The task is to find, among 8 crystals of space group P-3m1, a crystal whose band gap is 1.66 eV within 0.07 eV. Each candidate is calculated in turn with SCAN, using GPAW. For each candidate the formation energy has been calculated before, and the values are listed in the table.

```
candidate	formation energy (eV/atom)
HfMoP2	-0.86
Mg2CdAs2	-0.46
In3Ni2	-0.23
CaMg2As2	-1.09
Ga3Ni2	-0.46
BaMg2As2	-1.10
SrMg2As2	-1.12
ReMoP2	-0.30
```

Earlier results for crystals of space group P-3m1 show that those with a higher formation energy mostly have a smaller band gap. We use this to guide the choice.

Starting with Mg2CdAs2, the calculation gives 0.59 eV.

Since the value is too low, we choose CaMg2As2, with a lower formation energy of -1.09 eV/atom, and obtain 1.66 eV.

With this result we have found the crystal sought, and the search ends.